### Searching crystals of space group I-42m that contain arsenic for a wanted value of formation energy

The target was a formation energy of −0.2959 eV/atom, with a tolerance of 0.0100 eV/atom, and the candidates were 10 crystals of space group I-42m that contain arsenic. Each run used r2SCAN in the unnamed code and covered a single candidate.

Before any runs were made, the mean atomic mass of every candidate was available, and the table listed it.

```
candidate    mean atomic mass (u)
Na4ZnHg3As4                  88.2
Cu2AgAsSe4                   78.2
Cu3AsS4                      49.2
ZnGa2SiAs4                   66.6
Ga4SbAsP2                    67.2
In4SbAsP2                    89.7
In2SbAs                     106.6
KNa2AsO4                     28.0
Al4SbAsP2                    45.8
Na4Zn3HgAs4                  65.7
```

The choice was guided by earlier results for crystals of space group I-42m that contain arsenic: among them, a higher mean atomic mass mostly came with a higher formation energy.

A first run was made for Na4ZnHg3As4, giving −0.3152 eV/atom. The last value fell short of the target, so In4SbAsP2, with its higher mean atomic mass of 89.7 u, was calculated next, giving −0.3162 eV/atom. The result for In4SbAsP2 moved away from the target, against the rule of thumb, so mean atomic mass was not all that counted. The search went on. Since the value was below the target, the search moved to a higher mean atomic mass with In2SbAs, at 106.6 u, which gave −0.3009 eV/atom. This crystal met the target within the tolerance, and the search ended after three runs.